We want the share of Zn replaced by Li at which ZnAg (CsCl type) has a density of 8.70 g/cm³, give or take 0.20 g/cm³. The runs below use r2SCAN in VASP. You can't pick an arbitrary value here. Runs are possible only at 0, 25, 50, 75 and 100 %.

At 50 % the result is 7.83 g/cm³. Too low, but a single run doesn't show the trend. A second run at 75 % gives 7.08 g/cm³.

A linear estimate from the last two runs says about 21 %. So the next run is at 25 %, the nearest available, giving 8.57 g/cm³. That is within the tolerance, so the search stops here.